This search finds the share of Co replaced by Ir that brings the volume per atom of Co3PdSi8 (Cmmm) to 15.13 Å³, with a tolerance of 0.10 Å³. All runs were done with LDA in the unnamed code. For this question, the choice is limited to 0, 33.3, 66.7 and 100 %, since those are the only settings at which runs are possible.

We start at 33.3 %. This gives 13.65 Å³. The value is below the target. With only one point we cannot tell the direction, so we try 66.7 %, which gives 14.37 Å³. We moved toward the target but did not reach it, so we continue to 100 %. The result is 15.09 Å³. This is acceptably close to the target of 15.13 Å³, so the search is complete.